# Target isotopically pure lattice thermal conductivity at 300 K of BN (zinc blende): determination of the strain along [110] under uniaxial stress

At which strain along [110] under uniaxial stress does the isotopically pure lattice thermal conductivity at 300 K of BN (zinc blende) reach 1395.05 W/(m K), within 20.00 W/(m K)? Calculations with PET-OMat-S in UPET answer this. Settings other than -2.4, -1.2, 0, +1.2 and +2.4 % are not available.

At 0 %, the first result is 1578.85 W/(m K). The value is too high. With only one run, the direction is unknown, so -2.4 % is tried next and gives 1714.56 W/(m K).

A straight line through the last two runs reaches the target at about +3.3 %. The nearest available setting, +2.4 %, gives 1403.70 W/(m K). The target 1395.05 W/(m K) is met within the tolerance, which ends the search after three runs.